We are given 14 crystals that contain magnesium. We look for one whose volume per atom equals 15.98 Å³ to within 0.90 Å³. Each candidate is calculated separately with LDA in GPAW.

The mean atomic mass of each candidate is already known. It is listed below.

| candidate | structure | mean atomic mass (u) |
|---|---|---|
| MgCuPdSn | F-43m | 78 |
| Li6MgCl8 | Fm-3m | 23 |
| MgHfO3 | P4mm | 50 |
| MgZnO2 | R3m | 30 |
| Na2MgZnAs2 | P-4m2 | 48 |
| Mg3HgS4 | P-4m2 | 50 |
| MgCdS2 | I-42d | 50 |
| MgCd2Te3 | P3m1 | 105 |
| MgPb3Se4 | Pm-3m | 120 |
| Mg2PbPBr3 | P4/mmm | 75 |
| Mg3ZnO4 | Pm-3m | 25 |
| MgO | NiAs type | 20 |
| BaMg2Bi2 | P-3m1 | 121 |
| Mg2GaAgS4 | I-42m | 44 |

Earlier results give us a guide for crystals that contain magnesium. The mean atomic mass and the volume per atom mostly rise together in them. So a higher mean atomic mass points to a larger volume per atom. First we take BaMg2Bi2. Its volume per atom is 32.31 Å³. The result exceeds the target. The next candidate should have a lower mean atomic mass. We take Na2MgZnAs2, whose mean atomic mass is 48 u, and obtain 20.22 Å³. A straight line through the last two results puts the target at a mean atomic mass of about 22 u. Of the remaining crystals, Li6MgCl8 comes nearest, with 23 u. It gives 16.61 Å³. This lies within the tolerance. The search therefore stops at this crystal.